Adjustment of share of Rh replaced by Co to reach the required mean nearest-neighbour distance of Rh (fcc)

The task is to determine the share of Rh replaced by Co that brings the mean nearest-neighbour distance of Rh (fcc) to 2.695 Å within 0.007 Å. All runs use PBE in VASP. Runs are available only at the following settings: 0, 25, 50, 75 and 100 %.

At 0 %, the first result is 2.708 Å.

The first run used an end setting of the range and the result was too high. Only settings on one side remain. The next run uses 25 %, which gives 2.671 Å. The results for the adjacent settings 0 % and 25 % enclose 2.695 Å, yet each lies outside the tolerance. The closest result belongs to 0 % and amounts to 2.708 Å. Joining the two results by a straight line gives an estimate of about 9 % for the target.